The aim here is to find the biaxial strain in the (001) plane at which Al2AsP (P-4m2) has an in-plane stress of −1.27 GPa, to within 0.30 GPa. The runs were done with PBE in VASP. Calculations are available only at the following settings: -2.4, -1.2, +1.2 and +2.4 %.

At +1.2 %, the starting point, the result is 1.35 GPa. The value so far is too high. Since more stretching needs more tensile stress, the next setting to try is −1.2 %, which gives −1.46 GPa. The search is finished: the result lies within the tolerance, reached in two runs. By interpolation between the runs, the value would equal −1.27 GPa at roughly −1.04 %.